The task is to find the strain along [010] under uniaxial stress at which NbAlCo (Amm2) has a volume per atom of 14.14 Å³, give or take 0.01 Å³. We use PET-OMat-S in UPET 0.3.1 and try one setting after another. Only -1, -0.5, 0, +0.5 and +1 % are available as settings for the runs, and any answer must be chosen from among them.

To get started, we calculate at 0 % and obtain 14.18 Å³. With a value that is too high, we can use what physics tells us to pick the next setting. In this case stretching a crystal usually gives it more volume, which points toward -1 %, and that setting gives 14.10 Å³.

The last two runs define a straight line that crosses the target at around -0.50 %. At -0.5 %, the closest setting to that, the result is 14.14 Å³. This is close enough to 14.14 Å³ to count as a match, so no further runs are needed. In total we made three runs.